Among 11 crystals that contain calcium, one with an elastic constant C13 of 43 GPa, within 3 GPa, is to be found. Candidates are calculated one at a time with SevenNet-0 in SevenNet 0.13.0. Known formation energy of the candidates, from previous calculations:

| candidate | formation energy (eV/atom) |
|---|---|
| BaCaSn2O6 (P4/mmm) | -2.17 |
| CaAuAs (P6_3/mmc) | -0.88 |
| SrCaNb2O6 (P4/mmm) | -2.73 |
| Ca2Al3As3 (P4mm) | -0.46 |
| Ca2MgSbN (P4/mmm) | -0.94 |
| CaCuSe2 (P4/mmm) | -0.87 |
| CaCu2Se2 (P-3m1) | -0.84 |
| BaCaNb2O6 (P4/mmm) | -2.74 |
| CaCuO2 (P4/mmm) | -1.81 |
| Ca4OF6 (P4_2/nmc) | -3.72 |
| SrCaGe2O6 (P4/mmm) | -2.22 |

Previous results for crystals that contain calcium indicate that a higher formation energy mostly comes with a lower elastic constant C13. Candidates were chosen with this in mind.

For BaCaSn2O6, taken first, the elastic constant C13 is 77 GPa. Since the last value exceeds the target, a candidate with a higher formation energy is chosen. Ca2MgSbN (-0.94 eV/atom) gives 53 GPa. Above target, so the next candidate has a higher formation energy: Ca2Al3As3 at -0.46 eV/atom, giving 42 GPa. The target of 43 GPa is met by this crystal. The search is complete after three runs.